The 10 candidates are crystals that contain bismuth, and the aim is a minimum direct gap of 1.26 eV within 0.08 eV. Calculations use PW91 in SIESTA 5.4.2, one candidate per run. Values of mean nearest-neighbour distance from earlier calculations are given for each candidate in the table below.

```
candidate,mean nearest-neighbour distance (Å)
Sc2AlBiO6 (R32),1.975
LiBiO2 (I4_1/amd),2.388
ScAlBi2O6 (P4/mmm),2.085
ScBiO3 (R3c),2.137
TaBiO4 (I4_1/amd),1.953
AlBiO3 (R3c),2.005
LiCr4BiO8 (I-4m2),2.035
LiBiTe2 (R-3m),3.072
NaBiSe2 (R-3m),3.014
ScAlBi2O6 (R3),2.054
```

Among crystals that contain bismuth, a larger mean nearest-neighbour distance has mostly gone with a smaller minimum direct gap in earlier results. The choice is guided by this.

TaBiO4 is calculated first. Its minimum direct gap comes out as 3.44 eV. To bring the result down, LiBiTe2 is calculated next, with a larger mean nearest-neighbour distance of 3.072 Å. It gives 1.08 eV. A straight line through the last two points meets the target at a mean nearest-neighbour distance of about 2.987 Å. NaBiSe2 is taken as nearest, at 3.014 Å, and gives 1.28 eV. With this, a crystal matching the target of 1.26 eV is identified. The search ends here.